Question: at which strain along [001] under uniaxial stress does the volume per atom of TaW7 (P2/m) reach 16.33 Å³, within 0.01 Å³? Answered with PET-OMat-S calculations in UPET 0.3.1. The available settings are -2.25, -1.5, -0.75 and 0 %, and no runs can be made at other values.

Run 1 at 0 % yields 16.38 Å³.
The value so far is too high. Since stretching a crystal usually gives it more volume, the next setting is −1.5 %, which gives 16.28 Å³.
On a straight line through the last two runs, the target falls at about −0.75 %. The run at −0.75 %, closest to that, gives 16.33 Å³.
This meets the target within the tolerance, and no further runs are needed.

Each run from the text above is listed below in the sequence in which it was done.

```
strain (%),volume per atom (Å³)
0,16.38
-1.5,16.28
-0.75,16.33
```